## Finding a crystal with a chosen ionisation energy among films that contain germanium

We have 11 films that contain germanium and want the one whose ionisation energy is 4.83 eV, give or take 0.20 eV. Each candidate is calculated separately with RPBE in VASP. The crystal structures were relaxed beforehand with PBEsol, not with the method used for these values. Here are the band gaps of the candidates, taken from calculations done before:

| candidate | crystal structure | film | band gap (eV) |
|---|---|---|---|
| TiGe2O6(001) | C2 | 11.6 Å | 3.545 |
| MgTiAu2Ge2(11-20) | R3m | 4.3 Å | 0.226 |
| Ge2SeS(010) | Cm | 3.8 Å | 1.081 |
| GeO2(100) | P4_2/mnm | 11.1 Å | 2.114 |
| Ge3Sn(11-20) | R3m | 8.3 Å, H-capped | 0.841 |
| Ca4SiGe(101) | P4/mmm | 16.4 Å | 0.623 |
| SiGeSn(100) | Ima2 | 8.2 Å, H-capped | 1.002 |
| SiGe(010) | Imm2 | 19.4 Å, H-capped | 0.429 |
| Si3Ge(11-20) | R3m | 5.8 Å, H-capped | 1.540 |
| SiGeO4(001) | P2_1 | 21.1 Å | 2.761 |
| PtGeO3(010) | Cc | 17.6 Å | 0.451 |

A rule of thumb from earlier work on films that contain germanium: where the band gap is larger, the ionisation energy is mostly higher. This guides the choice here.

I started with Ca4SiGe(101), which gives 2.71 eV.

To bring the value up, the next candidate needs a larger band gap. That is GeO2(100), with 2.114 eV, which gives 8.27 eV.

Drawing a straight line through the last two points, the target sits near a band gap of 1.192 eV. The closest remaining crystal is Ge2SeS(010), at 1.081 eV, which gives 4.85 eV.

So this crystal is the one, found after three runs.